### NaCoO2 (R-3m): finding the strain along [1-100] under uniaxial stress that gives the wanted transverse strain

At which strain along [1-100] under uniaxial stress does the transverse strain of NaCoO2 (R-3m) come to 0.139 %, within 0.030 %? We run PBEsol calculations in VASP to find out. We restrict the search to -1, -0.5, +0.5 and +1 %, since the setup allows runs at these settings only.

We begin with a run at +0.5 %, which gives −0.120 %. The current value is too low, and a crystal that is stretched in one direction usually shrinks across it. The next run therefore uses −1 % and returns 0.261 %.

A linear estimate from the last two runs puts the target near −0.52 %. We run the nearest available setting, −0.5 %, and get 0.130 %. This lies within the tolerance, and the search closes after three runs.

The table below lists all runs described above, in the order in which we made them.

| strain (%) | transverse strain (%) |
|---|---|
| 0.5 | −0.120 |
| −1 | 0.261 |
| −0.5 | 0.130 |